**Which of the crystals of space group Cmcm that contain sulfur has the wanted volume per atom**

The question here is which of 11 crystals of space group Cmcm that contain sulfur has a volume per atom of 22.812 Å³, within 0.400 Å³. The volume per atom is calculated with PET-MAD-S 1.6 in UPET, one candidate at a time.

For all candidates the mean atomic mass is already known. It is listed here.

| candidate | mean atomic mass (u) |
|---|---|
| BaSO4 | 39 |
| CuBiSCl2 | 75 |
| CaSO4 | 23 |
| SrNiS2O | 45 |
| Na2SO4 | 20 |
| Y2TlCuS4 | 72 |
| Sn3Se2S | 91 |
| CuAgS | 68 |
| SrNiSO2 | 42 |
| NaY2CuS4 | 49 |
| Ag2S | 83 |

We rely on a trend seen in earlier results for crystals of space group Cmcm that contain sulfur. Those with a higher mean atomic mass mostly have a larger volume per atom.

1. We start with Sn3Se2S. Its volume per atom is 27.084 Å³.
2. The value is too high, which points to a lower mean atomic mass. The next choice, Y2TlCuS4 at 72 u, yields 23.045 Å³.

This crystal meets the target of 22.812 Å³, and the search stops after two runs.